### Selecting a crystal by formation energy from crystals of space group C2/m

Which of 10 crystals of space group C2/m has a formation energy of -2.281 eV/atom, within 0.100 eV/atom? We calculate the formation energy for one candidate at a time with MACE-MPA-0 in MACE 0.3.16.

The following table lists the mean nearest-neighbour distance for each candidate, taken from earlier calculations.

| candidate | mean nearest-neighbour distance (Å) |
|---|---|
| Sc3Ga4InO12 | 1.9908 |
| Al6GaInN8 | 2.0235 |
| In4TeSeO4 | 2.3178 |
| AlInSe3 | 2.5765 |
| CuAg | 2.6222 |
| FePd3 | 2.6874 |
| Mg2FeB6 | 1.9320 |
| BaZrAl8 | 2.7167 |
| Hf2Al2O7 | 1.8176 |
| TaNb4C5 | 2.2350 |

Among crystals of space group C2/m, a larger mean nearest-neighbour distance mostly goes with a higher formation energy, according to earlier results. The search uses this to choose among the candidates.

1. The first candidate is CuAg, with a formation energy of 0.093 eV/atom.
2. The result lies above the target. We move to a smaller mean nearest-neighbour distance and take Mg2FeB6 (1.9320 Å), which yields -0.117 eV/atom.
3. This is too high, so the next candidate has a smaller mean nearest-neighbour distance: Hf2Al2O7, at 1.8176 Å. It gives -3.262 eV/atom.

This concludes the search with no crystal found. The data collected so far, together with the rule that steers the search, require mean nearest-neighbour distance between 1.8176 Å and 1.9320 Å for a crystal at -2.281 eV/atom. None of the remaining candidates meets this condition. The closest case is that of Hf2Al2O7, at -3.262 eV/atom, and the search stops after three runs.